Finding the thickness of a film with (010) faces at which ZnBe3TeSe2S (Cm) has the desired minimum direct gap

This search concerns ZnBe3TeSe2S (Cm): which thickness of a film with (010) faces brings its minimum direct gap to 2.12 eV, within 0.02 eV? Each run is a calculation with r2SCAN+D4 in the unnamed code. Runs can be carried out at the following settings only: 3.8, 7.6, 11.4 and 15.2 Å.

The first run, at 7.6 Å, gives 2.43 eV. This is too high. One run does not show which direction to take, so a second run is made at 3.8 Å. It gives 2.46 eV.

The last step led away from the target. Turning to the other side, the run at 11.4 Å gives 2.15 eV. Moving in the same direction, the next run is made at 15.2 Å, since the last step fell short. The result is 2.11 eV. Since this is within the tolerance, the search is closed, having taken four runs in total.